## Dependence of the in-plane stress of AlGa7As8 (Cm) on biaxial strain in the (100) plane

Calculations with PET-OMAD-S in UPET 0.3.1 are used to find the biaxial strain in the (100) plane that gives AlGa7As8 (Cm) an in-plane stress of 2.631 GPa, with a tolerance of 0.300 GPa. Runs are available at -2, -1, +1 and +2 % and at no intermediate or further settings.

A first run at −2 % results in −3.128 GPa. The result so far is too low. Since more stretching needs more tensile stress, the next run used −1 %, which gave −1.507 GPa. A linear estimate from the last two results gives about +1.6 %. The closest setting that can be used is +2 %, and it gives 2.677 GPa. The result is within the tolerance, which ends the search. In total, three runs were needed.